# Dependence of the effective hole mass of Ga3InSe2S2 (P3m1) on the biaxial strain in the (10-10) plane

I looked for the biaxial strain in the (10-10) plane at which the effective hole mass of Ga3InSe2S2 (P3m1) reaches 0.270 mₑ, within 0.004 mₑ, by calculating it with PBE+D3(BJ) in VASP 6.6.1. Only 0, +1.2, +2.4 and +3.6 % can be used as settings.

The first run, at 0 %, gives 0.251 mₑ.
The value from the first run, taken at an end of the range, was too low. The settings left to try all lie on the same side of it. Of these, +1.2 % is next, with a result of 0.271 mₑ.
The value is within the tolerance, so the search was complete after two runs.